**Selection by elastic constant C11 among crystals that contain potassium**

Among 12 crystals that contain potassium, a crystal with an elastic constant C11 of 245.9 GPa is sought, within a tolerance of 10.0 GPa. Each candidate is calculated in turn, with PET-OMat-S in UPET.

From previous calculations, the following values of the mean nearest-neighbour distance are known for the candidates.

| candidate | structure | mean nearest-neighbour distance (Å) |
|---|---|---|
| KNdMgHg | F-43m | 3.435 |
| K2CdCl4 | I4/mmm | 2.752 |
| KNbH3 | cubic perovskite | 2.196 |
| K4CdP2 | R-3m | 2.937 |
| KBO2 | Fd-3m | 1.844 |
| KIn2AsC | P4mm | 2.551 |
| K5CuSe3 | P-62m | 2.906 |
| K2WSnO6 | P4/mmm | 2.135 |
| K2NbBiO6 | P4/mmm | 2.217 |
| KCuWN2 | P-4m2 | 2.216 |
| KV2SbO8 | R-3 | 1.870 |
| K6ZnTe4 | P6_3mc | 3.181 |

Earlier results for crystals that contain potassium show that those with a larger mean nearest-neighbour distance mostly have a lower elastic constant C11. This trend guides the choice of candidates here.

For K6ZnTe4, the first candidate, the calculation gave 27.4 GPa.

Too low. Following the rule of thumb, KNbH3 was chosen next for its smaller mean nearest-neighbour distance of 2.196 Å, and it gave 109.0 GPa.

The result falls short of the target. The next candidate is therefore KBO2, whose mean nearest-neighbour distance is smaller at 1.844 Å. Its result was 241.7 GPa.

The result matches the target of 245.9 GPa, so this is the crystal that was looked for. The search took three runs.